Transverse speed of sound of crystals that contain scandium: search for a target value

The aim was to find which of 10 crystals that contain scandium had a transverse speed of sound of 6.23 km/s, within 0.10 km/s. The transverse speed of sound was calculated for one candidate at a time with PBEsol in VASP.

Each candidate's mean atomic mass, known beforehand, is given in the table below.

```
candidate         mean atomic mass (u)
Mg2Sc6O (Fm-3m)                  37.15
MgScS2I (I-4m2)                  52.06
Ca2ScBiO6 (R-3)                  43.01
ScTiN2 (P4/mmm)                  30.21
Sc2InN3 (P3m1)                   41.13
LuScO3 (R3m)                     53.58
ScInS2 (R-3m)                    55.97
YScTa2O8 (P1)                    51.98
ScNi (CsCl type)                 51.82
Sc3AlN4 (Pmmm)                   27.23
```

Among crystals that contain scandium, earlier results had shown that the transverse speed of sound was mostly lower where the mean atomic mass was higher. The candidates were picked with this in mind.

The search began with ScInS2, which gave 2.71 km/s. Since the value fell short of the target, ScTiN2, with its lower mean atomic mass of 30.21 u, was taken next, giving 6.22 km/s. This one fell within the tolerance and was taken as the result of the search for 6.23 km/s.